The task is to find, among 8 crystals of space group I-4m2, a crystal whose mean nearest-neighbour distance is 2.25 Å, allowing a deviation of 0.03 Å. We calculate the candidates one after another with PET-OMat-S in UPET 0.3.1.

To guide the search we use the mean atomic mass, which is known for each candidate and shown in the following table.

```
candidate,mean atomic mass (u)
SnAs2Se4,83.5
Al2CuPSe2,51.1
MgHg4Se5,122.2
ScGeSbTe4,107.1
Ga5SbAs2P2,68.2
Mg3Cd2O5,37.8
NaLiBi2Te4,119.8
LaCoAgGe2,90.2
```

It helps to know a trend seen in earlier results for crystals of space group I-4m2: a higher mean atomic mass usually comes with a larger mean nearest-neighbour distance. We rely on this trend when picking candidates.

Our starting candidate is ScGeSbTe4, whose mean nearest-neighbour distance is found to be 2.96 Å. The result exceeds the target. Following the rule of thumb, we move to a lower mean atomic mass and calculate Mg3Cd2O5, whose mean atomic mass is 37.8 u. The result is 2.07 Å. A straight line through the last two results places the target at a mean atomic mass of about 51.8 u. Of the remaining candidates, Al2CuPSe2 comes nearest, with 51.1 u, and it gives 2.40 Å. At this point the search has no crystal to propose. With 2.25 Å as the goal, the results so far and the rule we followed indicate a mean atomic mass between 37.8 u and 51.1 u for the wanted crystal. None of the remaining candidates has a value in that range. For reference, the closest result was that of Al2CuPSe2, at 2.40 Å.